This study addressed the share of Al replaced by In required for a Young's modulus of 106.6 GPa in AlP (zinc blende), within 2.0 GPa. The Young's modulus was calculated with WC using SIESTA. Only the settings 0, 25, 50, 75 and 100 % were available for the calculations.

A first calculation was performed at 0 % and yielded 115.6 GPa. With the first result too high at an end of the available range, all remaining candidates lay on a single side. 25 % was tried next and gave 105.6 GPa. The target of 106.6 GPa was thus met within the tolerance, and no further runs were made. Interpolating between the runs gave about 22.5 % as the setting for exactly 106.6 GPa.